## Matching a set elastic constant C12: survey of crystals of space group R3m

This memo sets out a search among 12 crystals of space group R3m for an elastic constant C12 of 25 GPa within 1 GPa, calculating one candidate at a time with PBE+D3(BJ) in GPAW.

Earlier calculations give the following values of formation energy for the candidates.

| candidate | formation energy (eV/atom) |
|---|---|
| Mg2PCl | −0.87 |
| BiSbSe3 | −0.33 |
| Mg2PI | −0.70 |
| SbAsTeSe2 | −0.12 |
| GaInSe2 | −0.51 |
| WS2 | −0.96 |
| GaSe | −0.57 |
| Mg2AsBr | −0.75 |
| TaS2 | −1.19 |
| CeZrS2O2 | −2.54 |
| ReSeS | −0.27 |
| Mg2PBr | −0.80 |

Among crystals of space group R3m, a higher formation energy has generally gone with a lower elastic constant C12 in earlier results, and the search is steered accordingly.

Starting with Mg2AsBr, the elastic constant C12 comes out at 38 GPa.

The value exceeds the target. We therefore moved to ReSeS, whose formation energy is higher at −0.27 eV/atom, and obtained 9 GPa.

The last two results, joined by a straight line, point to a formation energy of about −0.53 eV/atom. GaInSe2, with −0.51 eV/atom, is the closest remaining candidate and gives 22 GPa.

The straight line through the two latest results meets the target at a formation energy of about −0.57 eV/atom. Among the remaining crystals GaSe, with −0.57 eV/atom, is closest, and its result is 25 GPa.

That identifies the crystal sought. The search is complete after four runs.